**Search for the shear strain between [010] and [001] that gives Fe3Ni7PdPt (Pmmm) a target mean nearest-neighbour distance**

At which shear strain between [010] and [001] does the mean nearest-neighbour distance of Fe3Ni7PdPt (Pmmm) come to 2.487 Å, within 0.002 Å? Calculations with SevenNet-l3i5, run in SevenNet, are used to answer this. The available settings are limited to 0, +1.8, +3.6 and +5.4 %.

The first run is made at +3.6 %. Result: 2.472 Å. This is too low. With one run, the direction is not yet known, so a second run is made at 0 %, giving 2.491 Å. The target is enclosed by the runs at 0 % and +3.6 %, so +1.8 % is run next and gives 2.487 Å. With this, the target of 2.487 Å is matched within the tolerance. The search ends here.